Target effective electron mass in crystals of four elements

Which of 10 crystals of four elements has an effective electron mass within 0.04 mₑ of 0.34 mₑ? Candidates are calculated one by one with PBE in CP2K 2026.2. For each candidate, the band gap from earlier calculations is given below.

| candidate | band gap (eV) |
|---|---|
| ScGaSi2O7 (C2) | 3.9 |
| GePb4Te2Se3 (Cm) | 0.4 |
| HfSiSnO6 (P2) | 3.4 |
| Mg4SiGeO8 (C2/m) | 3.0 |
| Ba2TaBiO6 (Pmm2) | 1.9 |
| CsLiICl (R3m) | 3.6 |
| Ca2TiGeO6 (P4/mmm) | 1.8 |
| Hf2SiGeO8 (C2/m) | 1.4 |
| YNbGe2O8 (I-4) | 2.7 |
| Al2In3As4P (Cm) | 0.5 |

In earlier results for crystals of four elements, the band gap and the effective electron mass mostly rise together: a larger band gap comes with a larger effective electron mass. This is used to select candidates. For the first candidate, Ca2TiGeO6, the effective electron mass comes out as 0.42 mₑ. Since the value is above the target, a crystal with a smaller band gap is chosen next. This is Hf2SiGeO8 (1.4 eV), which gives 0.37 mₑ. With this result the target of 0.34 mₑ is met, and the search stops after two runs.